One candidate at a time, MACE-MPA-0 calculations in MACE 0.3.16 give the bulk modulus of 13 crystals of space group Ima2, until one reaches 213.7 GPa within 9.0 GPa. Earlier calculations provide the mean nearest-neighbour distances below for the candidates.

| candidate | mean nearest-neighbour distance (Å) |
|---|---|
| CoPdB | 2.164 |
| In2AsP | 2.610 |
| CoPtB | 2.160 |
| Ta2NbC3 | 2.148 |
| MgZn2HgSe2S2 | 2.451 |
| TaNbSi | 2.614 |
| ZrTaSi | 2.689 |
| Hf2TeS3 | 2.602 |
| HfTaSi | 2.669 |
| FeCoB | 2.123 |
| BaSrI2O | 2.873 |
| GaAlSb2 | 2.684 |
| K2MnPI | 2.874 |

The choice is guided by earlier results for crystals of space group Ima2: where the mean nearest-neighbour distance is larger, the bulk modulus is mostly lower.

The search begins with CoPtB, at 255.8 GPa. This is too high, so a crystal with a larger mean nearest-neighbour distance is next: CoPdB, at 2.164 Å. It gives 208.2 GPa. With the target of 213.7 GPa met within tolerance, this crystal ends the search. In total, two runs were made.